## Locating the biaxial strain in the (11-20) plane at which Li2TaNbO6 (R3) attains a prescribed minimum direct gap

Calculations with PBEsol in VASP are used to determine the biaxial strain in the (11-20) plane at which Li2TaNbO6 (R3) attains a minimum direct gap of 3.338 eV, to within 0.009 eV. It should be kept in mind that the available settings are restricted to 0, +0.75, +1.5 and +2.25 %, and no calculation can be performed between or beyond them.

At +1.5 %, the starting point, the result is 3.396 eV. The value is above the target, and a single run leaves open which way to go. A further run is therefore made at +0.75 %, with the result 3.455 eV. A straight line through the last two runs reaches the target at about +2.24 %. The nearest available setting is +2.25 %, which gives 3.344 eV. This lies within the tolerance, and the search ends here.